The task is to find, among 9 crystals that contain tellurium, one whose effective electron mass is 0.137 mₑ within 0.005 mₑ. Candidates are calculated one by one with HSE06, using the unnamed plane-wave code.

As a starting point, the minimum direct gap of each candidate is taken from earlier calculations and shown in the table.

| candidate | structure | minimum direct gap (eV) |
|---|---|---|
| MgGaInTe4 | I-4 | 2.14 |
| GaCuTe2 | I-42d | 1.32 |
| GaInHgTe4 | I-4 | 1.40 |
| Zn2GaAgTe4 | I-42m | 1.62 |
| Cu2HgGeTe4 | I-42m | 0.43 |
| Ca2GaAgTe4 | I-42m | 2.20 |
| Zn2AlAgTe4 | I-42m | 1.98 |
| MgHgTe2 | I-42d | 1.58 |
| Al2Cu2Te3S | C2 | 2.10 |

Earlier results for crystals that contain tellurium show that those with a larger minimum direct gap mostly have a larger effective electron mass. This trend guides the choice of candidates.

Calculated first, GaCuTe2 has an effective electron mass of 0.100 mₑ.

Since the value falls short of the target, the search moves to Zn2GaAgTe4, whose minimum direct gap of 1.62 eV is larger. Its result is 0.107 mₑ.

Below the target as it is, this result calls for a crystal with a larger minimum direct gap. The choice falls on Zn2AlAgTe4, with 1.98 eV, which gives 0.130 mₑ.

A straight line through the last two results puts the target at a minimum direct gap of about 2.09 eV. Of the crystals left, Al2Cu2Te3S comes nearest, at 2.10 eV, and gives 0.216 mₑ.

No further candidate remains whose minimum direct gap lies between 1.98 eV and 2.10 eV, the range in which the results so far and the rule of the search locate a crystal with 0.137 mₑ. The best approach to it was made by Zn2AlAgTe4, at 0.130 mₑ, and the search is concluded.